The pressure at which the maximum atomic spin moment of FeNiSn2 (P6/mmm) reaches 1.67 μB, within 0.02 μB, was sought by calculations at the PBE level with FLEUR MaX-R8.1. All structures had been relaxed previously, using PBEsol. For this search, computations are limited to the settings 0, 3, 6 and 12 GPa.

The starting point was 12 GPa, for which 1.52 μB was found. A value below the target was obtained in the first run, which used a setting at one end of the range. The search is therefore continued on the one remaining side, with 6 GPa. The result is 1.66 μB. This lies within the tolerance, and the search is ended.